Using PBEsol in the unnamed code, we look for the share of Zn replaced by Ga that brings the maximum zone-centre vibration frequency of ZnN (zinc blende) to 499.8 cm⁻¹, within 8.0 cm⁻¹. You may choose only among 0, 25, 50, 75 and 100 %, since no other settings can be run.

We start at 100 %. This gives 668.8 cm⁻¹. The first run used a setting at one end of the range, and its value came out too high. Only settings on one side remain, so the next run uses 75 %. It gives 654.2 cm⁻¹. The value moved toward the target, though not far enough. So we continue to 50 %, which gives 632.8 cm⁻¹. Since the last step fell short of the target, we go on to 25 %. The result is 604.4 cm⁻¹. That step was in the right direction, but short of the target. A run further on, at 0 %, gives 501.8 cm⁻¹. Since this is close enough to 499.8 cm⁻¹, the search is complete.